We now ask which of 15 tin vacancies has a defect formation energy of 8.656 eV, within 0.300 eV, calculating the defect formation energy for one candidate at a time with PBE in Quantum ESPRESSO 7.5.

Each candidate's outward shift of the neighbours is already available from earlier calculations, and the table below sets these values out.

```
candidate	crystal structure	defect	mean outward shift of neighbours (Å)
SiSn7	P-43m	Sn vacancy (next to 1 Si and 3 Sn), cell of 31 atoms	-0.60
ZrTiPt2Sn2	R3m	Sn vacancy (4-fold site), cell of 23 atoms	0.01
SnO2	P4_2/mnm	Sn vacancy, cell of 23 atoms	0.10
Rb2Sn2O3	R-3m	Sn vacancy, cell of 27 atoms	0.31
SiSn	R3m	Sn vacancy (next to 1 Si and 3 Sn), cell of 31 atoms	-0.48
TiSnSeS3	Ima2	Sn vacancy, cell of 23 atoms	-0.33
TiSn3S8	R-3m	Sn vacancy, cell of 23 atoms	-0.15
Sn3N4	P6_3/m	Sn vacancy, cell of 27 atoms	0.11
Si3GeSn2N8	Pm	Sn vacancy (site 2 of 2), cell of 27 atoms	0.08
Zn2GeSnO6	R3	Sn vacancy, cell of 39 atoms	0.14
MnAuSn	half-Heusler	Sn vacancy, cell of 23 atoms	-0.02
BaSnO3	cubic perovskite	Sn vacancy, cell of 39 atoms	0.11
SiGe4Sn3	P3m1	Sn vacancy (site 1 of 3), cell of 31 atoms	-0.55
ZnSnAs2	P3m1	Sn vacancy, cell of 35 atoms	-0.26
Ta6InSn	Pm-3	Sn vacancy, cell of 31 atoms	-0.09
```

Among tin vacancies, a larger outward shift of the neighbours has mostly gone together with a higher defect formation energy in earlier results. We use this trend to decide which candidate to try next. Beginning with the Sn vacancy in SiSn7, we find a defect formation energy of 1.430 eV. As the last result is too low, we pick the Sn vacancy in MnAuSn, whose outward shift of the neighbours of -0.02 Å is larger, and find 2.226 eV. To raise the result, a candidate with a larger outward shift of the neighbours is selected: the Sn vacancy in Zn2GeSnO6 (0.14 Å), giving 8.698 eV. The result lies close enough to the target of 8.656 eV, and this crystal is therefore the one sought.